Locating the pressure that yields a desired lattice parameter a for Sr2HfSnO6 (P4/mmm)

This section locates the pressure at which the calculated lattice parameter a of Sr2HfSnO6 (P4/mmm) equals 5.599 Å, within 0.005 Å. All runs use LDA in VASP. Only the settings 0, 3, 6, 9 and 12 GPa are admissible for the calculations.

At 0 GPa, the initial calculation yields 5.709 Å. The value obtained so far is too high. It is known that pressure usually shortens the lattice parameters, so the search moves to 6 GPa and obtains 5.651 Å. Drawing a straight line through the last two results points to about 11.4 GPa. The run at 12 GPa, closest to this, gives 5.601 Å. After three runs, 12 GPa satisfies the target with a value of 5.601 Å.